Finding the pressure that gives Cd3Ge3B2C2 (P-6m2) a chosen mean nearest-neighbour distance

My aim was to find the pressure for which the mean nearest-neighbour distance of Cd3Ge3B2C2 (P-6m2) comes to 2.1594 Å with an accuracy of 0.0020 Å. I did this with SevenNet-l3i5 in SevenNet. Runs were possible only at 0, 1.5, 3, 4.5 and 6 GPa, so I had to choose from these values.

For a starting point I chose 0 GPa. This gave 2.1959 Å. Because pressure usually brings the atoms closer together, and my value was too high, I tried 3 GPa next and obtained 2.1776 Å.

A straight line through the last two runs reaches the target at about 6.0 GPa. The nearest setting I could use was 6 GPa, and it gave 2.1605 Å. At 6 GPa I got 2.1605 Å, which meets the target, so the search ended here after three runs.

I have collected every run in the following table, keeping the order in which they were done.

| pressure (GPa) | mean nearest-neighbour distance (Å) |
|---|---|
| 0 | 2.1959 |
| 3 | 2.1776 |
| 6 | 2.1605 |